In this part we want to find which of 14 crystals of four elements has a volume per atom of 9.09 Å³, within 0.60 Å³. The volume per atom is calculated for one candidate at a time with PBE in VASP 6.6.1.

To guide the search, the table shows the known mean atomic mass of each candidate.

```
candidate    structure  mean atomic mass (u)
Sr2NbVO6        P4/mmm                 41.51
Co2Ni2PdPt3       Pmm2                115.86
NaLiLa2Se4      P4/mmm                 77.95
Sr2NbAlO6       P4/mmm                 39.11
Al3SbPN           Imm2                 41.28
LaNi2BO6           R32                 36.31
GaIn3AsP3         Ima2                 72.75
BaSr2Ti3O9        P3m1                 40.01
Ba2HfVO6        P4/mmm                 60.01
Al3GaB2N6         P3m1                 21.36
HfMnIn2Si2       P-3m1                 86.54
AlAgSeS             Cc                 61.47
Zr4Co4Bi3Sb      P-43m                112.44
WMoTeO9           Amm2                 45.95
```

Among crystals of four elements, earlier results show that a larger volume per atom is mostly found where the mean atomic mass is higher. This guided our choice.

The first candidate is Sr2NbAlO6, and its volume per atom comes out as 12.34 Å³. The result is too high. Al3GaB2N6, with a mean atomic mass of 21.36 u, is a candidate with a lower mean atomic mass, and it gives 9.33 Å³. So the answer is Al3GaB2N6, with a value of 9.33 Å³. Getting there took two runs.